Pressure as a control on the volume per atom of Ti2O (CdI2 type)

We ask at which pressure the volume per atom of Ti2O (CdI2 type) reaches 11.793 Å³, within 0.020 Å³, and answer this with PBEsol calculations in VASP 6.6.1. No settings other than 0, 2, 4 and 6 GPa were considered in the runs.

We begin at 0 GPa, where the calculation yields 11.908 Å³. The current value is too high, and the physics offers a clear guide here: pressure lowers the volume per atom. Following this, the search turns to 4 GPa, where the value is 11.677 Å³. A straight line through the last two runs reaches the target at about 2.0 GPa. The nearest available setting is 2 GPa, which gives 11.790 Å³. The value falls within the tolerance, and the search stops here, having used three runs.